Finding a crystal with a chosen mean nearest-neighbour distance among crystals that contain tellurium

Among 12 crystals that contain tellurium, which one reaches a mean nearest-neighbour distance of 2.46 Å, within 0.02 Å? We calculate the mean nearest-neighbour distance with r2SCAN+D3(BJ) in VASP 6.6.1, candidate by candidate. We already know the mean atomic mass of every candidate. It is listed below:

| candidate | structure | mean atomic mass (u) |
|---|---|---|
| WMo2Te2Se2S2 | P3m1 | 94.8 |
| ZrHfTe2Se2 | P-3m1 | 113.8 |
| W3MoTe2S6 | Pm | 91.3 |
| WMo3Te5Se3 | Pm | 112.2 |
| Bi4Te4SeS | P2/m | 145.7 |
| LiSbTe2 | R-3m | 96.0 |
| In2TeSe | C2/m | 109.1 |
| Zn5Hg2TeS6 | R3m | 74.9 |
| SnTeSe | P-3m1 | 108.4 |
| Mo2TeSe3 | P3m1 | 92.7 |
| MgZnTe2 | P3m1 | 86.2 |
| ReW3Te4S4 | Pm | 114.7 |

For crystals that contain tellurium, mean atomic mass and mean nearest-neighbour distance tend to rise together. A higher mean atomic mass mostly means a larger mean nearest-neighbour distance. This trend steers the search. We calculate ReW3Te4S4 first. Its mean nearest-neighbour distance is 2.54 Å. We are above the target. We pick a crystal with a lower mean atomic mass. That is In2TeSe, with 109.1 u, and it gives 2.75 Å. In2TeSe did not behave as the rule of thumb predicts. Its result is further from the target. The mean atomic mass is only part of the picture. We are above the target. We pick a crystal with a lower mean atomic mass. That is W3MoTe2S6, with 91.3 u, and it gives 2.45 Å. This crystal is the one sought. The search took three runs.